A search among crystals that contain antimony for a given refractive index

We look among 9 crystals that contain antimony for one with a refractive index of 2.445, within 0.050. The refractive index is calculated for one candidate at a time, with PBEsol in VASP.

Known values of band gap from earlier calculations:

| candidate | band gap (eV) |
|---|---|
| BaTaSbO6 (P312) | 2.706 |
| PbSbClO2 (Cmcm) | 1.792 |
| KSbF6 (Fm-3m) | 5.365 |
| Tl3SbO3 (R3m) | 1.149 |
| BiSbO4 (Cmmm) | 0.855 |
| SnSbClO2 (Cmcm) | 1.384 |
| B5Sb2AsP2 (R3m) | 0.301 |
| Ba2LaSbO6 (Fm-3m) | 4.143 |
| ScSbO4 (I-4) | 3.553 |

Earlier results for crystals that contain antimony show that a larger band gap mostly goes with a lower refractive index. This guides the choice. The search begins with Ba2LaSbO6, which gives 2.086. Below the target, the search moves to a smaller band gap and takes ScSbO4 (3.553 eV). This gives 1.560. ScSbO4 breaks the rule of thumb. Its result lies further from the target. Other factors besides band gap matter. The search continues. Since the value is too low, we try Tl3SbO3. Its band gap of 1.149 eV is smaller. The result is 2.918. By a straight line through the last two points, the target lies near a band gap of 1.986 eV. We take PbSbClO2, with 1.792 eV, and obtain 2.441. The tolerance is met. The search is complete after four runs.